**Matching a target band gap within crystals of space group R-3m that contain sulfur**

The aim is to find which of 9 crystals of space group R-3m that contain sulfur has a band gap of 1.925 eV within 0.100 eV. Calculations with HSE06@PBE in GPAW treat the candidates one after the other. Before computing these values, we optimize the structures with PBE. All candidates come with a known mean atomic mass, given in the following table.

```
candidate	mean atomic mass (u)
Pb2TeS	143.51
Zr3PtS8	60.44
MgZnS2	38.45
KBiS2	78.05
TlBiS2	119.37
RbYS2	59.62
NaBiS2	74.02
NaLuS2	65.52
Cs2Al2SO3	49.98
```

The choice of candidates follows a trend seen in earlier results for crystals of space group R-3m that contain sulfur. In these, a higher mean atomic mass usually comes with a smaller band gap.

For NaLuS2, the first candidate, the calculation gives 3.412 eV. To bring the value down, we move to TlBiS2, which has a higher mean atomic mass (119.37 u). Its result is 0.905 eV. The value falls short of the target. We therefore choose KBiS2, whose mean atomic mass is lower at 78.05 u, and obtain 2.086 eV. The results to date and the search rule narrow the mean atomic mass of the wanted crystal to the range from 78.05 u to 119.37 u. No candidate that we have not yet tried falls within it, so the search stops after three runs. The closest value comes from KBiS2, at 2.086 eV.